In this exercise we ask at which biaxial strain in the (001) plane the mean nearest-neighbour distance of Nb3Au2 (I4/mmm) reaches 2.819 Å, within 0.001 Å. We answer the question with PET-OMAD-S calculations in UPET. The calculations in this exercise can only be run at the following settings: -1, -0.5, 0, +0.5 and +1 %.

A first run at +1 % gives a value of 2.837 Å. Our current result is too high, and we know that stretching a crystal usually moves its atoms apart. This tells us which side of the range to search, and the next run, with 0 %, gives 2.825 Å. The linear estimate based on the last two runs is about -0.50 %. Since -0.5 % is the nearest setting we have, we run there and find 2.819 Å. This meets the target of 2.819 Å within the tolerance, and the search is complete.